The aim is a band gap of 1.82 eV for TaNO (P2_1/c), within 0.02 eV, by changing the share of Ta replaced by Nb. Each setting was calculated with AM05, using SIESTA. Before these calculations, the structures were relaxed with PBEsol, which is a different method from the one used for the values here. Keep in mind that we can only run the calculations at 0, 25, 75 and 100 %, so the answer has to be one of those settings.

Starting at 75 %, the value is 1.57 eV.

The value is too low, but a single run cannot show which way the setting should change. A second run at 100 % gives 1.53 eV.

The direction was wrong, so the next setting lies on the other side: 25 %, with the result 1.71 eV.

The value moved toward the target, though not far enough. Going further, to 0 %, gives 1.83 eV.

That is close enough to 1.82 eV, so no further runs were needed.

To hit 1.82 eV exactly, interpolation between the runs suggests a setting near 2.1 %.